**Search for the biaxial strain in the (0001) plane that gives ZrHfSeS3 (P3m1) a target volume per atom**

The question is at which biaxial strain in the (0001) plane the volume per atom of ZrHfSeS3 (P3m1) reaches 23.399 Å³, within 0.080 Å³. Calculations with PBE+D3(BJ) in GPAW answer it. Only the settings 0, +1.2, +2.4 and +3.6 % are available for runs.

The first run is made at +3.6 %. It gives 23.557 Å³. The last result was too high. It follows from physics that stretching a crystal usually gives it more volume. The search accordingly proceeds to +1.2 %. The run gives 22.735 Å³. The target lies between the results at +1.2 % and +3.6 %. The next run is at +2.4 %, between the two. It gives 23.150 Å³. The search ends without a match. The target, 23.399 Å³, falls between the results for +2.4 % and +3.6 %. These two settings are adjacent. Neither lies within the tolerance. The best result is 23.557 Å³, obtained with +3.6 %. Interpolating linearly gives about +3.1 %.

The table below lists all runs described above, in the order in which they were made.

| strain (%) | volume per atom (Å³) |
|---|---|
| 3.6 | 23.557 |
| 1.2 | 22.735 |
| 2.4 | 23.150 |